Of 13 crystals of space group P-6m2, which reaches a Fermi velocity of 2.37 ×10⁵ m/s, within 0.20 ×10⁵ m/s? Calculations with WC in Elk answer this, one candidate at a time. Geometries come from a prior relaxation with PBEsol. The candidates and their known mean atomic mass are as follows.

```json
[
  {"candidate": "TiWN2", "mean atomic mass (u)": 65},
  {"candidate": "NiRu2Mo", "mean atomic mass (u)": 89},
  {"candidate": "TiTaSi2", "mean atomic mass (u)": 71},
  {"candidate": "NiPtRu2", "mean atomic mass (u)": 114},
  {"candidate": "TiNbN2", "mean atomic mass (u)": 42},
  {"candidate": "HfMoN2", "mean atomic mass (u)": 76},
  {"candidate": "AlAu2Sn", "mean atomic mass (u)": 135},
  {"candidate": "AgAu2Sn", "mean atomic mass (u)": 155},
  {"candidate": "SrPtSb", "mean atomic mass (u)": 135},
  {"candidate": "TiMoN2", "mean atomic mass (u)": 43},
  {"candidate": "NiIrRu2", "mean atomic mass (u)": 113},
  {"candidate": "LaPtSb", "mean atomic mass (u)": 152},
  {"candidate": "BaAuAs", "mean atomic mass (u)": 136}
]
```

Within crystals of space group P-6m2, earlier results show mean atomic mass and Fermi velocity mostly rising together, a higher mean atomic mass with a higher Fermi velocity. This guides the search. The first candidate is TiTaSi2, with a Fermi velocity of 6.59 ×10⁵ m/s. This is too high, so the next candidate has a lower mean atomic mass: TiNbN2, with 42 u. It gives 2.44 ×10⁵ m/s. The result is within the tolerance. This crystal is the one sought, found after two runs.